This search asks which share of In replaced by Ga gives LiInSe2 (R3m) a lattice parameter a of 4.069 Å, within 0.008 Å. The calculations are done with MACE-MPA-0+D3(BJ) in MACE. Runs can be done at 0, 25, 50 and 75 %, but not at any setting in between or beyond.

At 0 %, the first result is 4.170 Å.

The first run used the setting at one end of the range, and its value came out too high. That leaves only settings on one side, so the next run uses 25 %. It gives 4.118 Å.

A straight line through the last two runs reaches the target at about 49 %. The nearest available setting is 50 %, which gives 4.066 Å.

This lies within the tolerance, and we stop here after three runs.